Among 8 sheets that contain carbon, we look for an ionisation energy of 4.940 eV, within 0.006 eV. One candidate at a time, PBE calculations in GPAW give the ionisation energy. Earlier calculations give the mean nearest-neighbour distance for every candidate, as the following table shows.

| candidate | mean nearest-neighbour distance (Å) |
|---|---|
| Si3C5 | 1.592 |
| GeSiC2 | 1.811 |
| Si5C3 | 1.865 |
| SiGe3C4 | 1.832 |
| GeC | 1.879 |
| SiC | 1.791 |
| Si7C | 2.025 |
| Si3GeC4 | 1.801 |

Earlier results for sheets that contain carbon show that those with a larger mean nearest-neighbour distance mostly have a lower ionisation energy. We use this to guide the choice. The first candidate is Si5C3, and its ionisation energy comes out as 4.850 eV. The value falls short, and Si3GeC4 (mean nearest-neighbour distance 1.801 Å, which is smaller) comes next, giving 4.987 eV. A straight line through the last two results puts the target at a mean nearest-neighbour distance of about 1.823 Å. Of the crystals left, SiGe3C4 comes nearest, with 1.832 Å. It gives 4.891 eV. From the last two points, a straight line gave about 1.816 Å for the mean nearest-neighbour distance at the target. GeSiC2, with 1.811 Å, was nearest among those left and gave 4.938 eV. This crystal matches the target of 4.940 eV, and the search ends.